For AlGa5As6 (R3), we searched for the biaxial strain in the (0001) plane at which the mean nearest-neighbour distance equals 2.4548 Å to within 0.0007 Å, using PET-MAD-S 1.6 as implemented in UPET 0.3.1. Runs could be performed only at 0, +1.2, +2.4 and +3.6 %.

Starting at +3.6 %, we obtain 2.4694 Å. At this point the value is too high. It is known that stretching a crystal usually moves its atoms apart. Following this, we chose +2.4 %, which gives 2.4678 Å. The last step helped but was not large enough. A run further on, at +1.2 %, gives 2.4658 Å. This moved toward the target but fell short of it. Going further, to 0 %, gives 2.4549 Å. This value is close enough to the target of 2.4548 Å, and no further runs are needed.